Finding the isotropic strain that gives SnTe (rock salt) a chosen pressure

At which isotropic strain does the pressure of SnTe (rock salt) reach 4.92 GPa? We allow a tolerance of 0.07 GPa and find the answer with r2SCAN calculations in the unnamed plane-wave code. Only the following settings are open to us for calculations: -3.07, -2.89, -1.05, +0.17, +1.05, +1.49, +1.72, +2.01 and +5.85 %. Any answer must come from one of these.

The search starts at -2.89 %, where the result is 4.70 GPa. The value so far is too low. We know that compressing the lattice raises the pressure, so the next setting should lie on the side this points to. We try -3.07 %, which gives 5.06 GPa. Between -3.07 % and -2.89 % there is no further setting to try, and the target of 4.92 GPa falls between their results. Since neither lies within the tolerance, no setting matches. Of the two, -3.07 % comes closest, giving 5.06 GPa. Joining the two results by a straight line, we would reach the target at about -3.00 %.